We vary the strain along [001] under uniaxial stress for NbS2Cl2 (C2/m). The goal is a density of 3.589 g/cm³, within 0.005 g/cm³. The calculations use PBE+D3(BJ) in VASP. Only a fixed set of settings is available. These are -3.6, -2.4, -1.2 and 0 %.

A first run at 0 % gives 3.573 g/cm³. Our value is too low. It is known that stretching a crystal usually lowers its density. This points to -2.4 % as the next setting. With -2.4 %, the value is 3.629 g/cm³. A straight line through the last two runs reaches the target at about -0.7 %. The nearest available setting is -1.2 %. It gives 3.600 g/cm³. The settings -1.2 % and 0 % sit next to each other, and 3.589 g/cm³ lies between their results. The tolerance is not met by either. The nearest result is 3.600 g/cm³, from -1.2 %. A straight line through both results crosses 3.589 g/cm³ at about -0.7 %.